Calculations with PET-OMat-S in UPET, one candidate at a time, are to find which of 10 crystals of space group P4mm that contain arsenic has a mean nearest-neighbour distance of 2.617 Å within 0.010 Å.

The candidates and their known mean atomic mass are these:

\begin{tabular}{lr}
\hline
candidate & mean atomic mass (u) \\
\hline
Al2TlAsC & 69 \\
Cu2SnAsP & 70 \\
Zn2Ni2SbAs & 74 \\
Mn2Cu2AsP & 57 \\
Cu2PbAsP & 88 \\
Cu2GeAsP & 61 \\
Cu2Ru2SbAs & 88 \\
Cu2SiAsP & 52 \\
CsLuScAsC & 88 \\
Ce2AlCo2As & 83 \\
\hline
\end{tabular}

For crystals of space group P4mm that contain arsenic, earlier results show that a higher mean atomic mass mostly goes with a larger mean nearest-neighbour distance, and this guides the choice.

The search starts with Zn2Ni2SbAs, which gives 2.565 Å. Since the result is too low, Ce2AlCo2As is taken next, with its higher mean atomic mass of 83 u. It gives 2.618 Å. With this value inside the tolerance, the search is complete after two runs.